# The elastic constant C12 of crystals of space group P-6m2 and the search for a wanted value

Which of 8 crystals of space group P-6m2 has an elastic constant C12 of 244 GPa, within 7 GPa? To answer this, MACE-MPA-0 calculations are run in MACE on one candidate after another. The following table collects the mean nearest-neighbour distance of every candidate, taken from earlier calculations.

| candidate | mean nearest-neighbour distance (Å) |
|---|---|
| MnAl9HgMo | 2.619 |
| Ni3Pd | 2.502 |
| Al2GaInO6 | 1.994 |
| RuMo3N4 | 2.147 |
| MnFe7 | 2.411 |
| Co2SeS | 2.392 |
| La2HfN2O2 | 2.288 |
| Tl3ICl2 | 3.342 |

For crystals of space group P-6m2, it is known from earlier results that the mean nearest-neighbour distance and the elastic constant C12 mostly move in opposite directions: those with a larger mean nearest-neighbour distance tend to have a lower elastic constant C12. This served as a guide in choosing.

1. The first candidate is La2HfN2O2, and its elastic constant C12 comes out as 158 GPa.
2. As this is below the target, the next candidate is Al2GaInO6, whose mean nearest-neighbour distance of 1.994 Å is smaller. Its calculation yields 256 GPa.
3. The last two results define a straight line that reaches the target at a mean nearest-neighbour distance of about 2.030 Å. Of the candidates not yet calculated, RuMo3N4 (2.147 Å) is closest, and its result is 241 GPa.

The search is complete with RuMo3N4, which reaches 241 GPa and so meets the target of 244 GPa after three runs.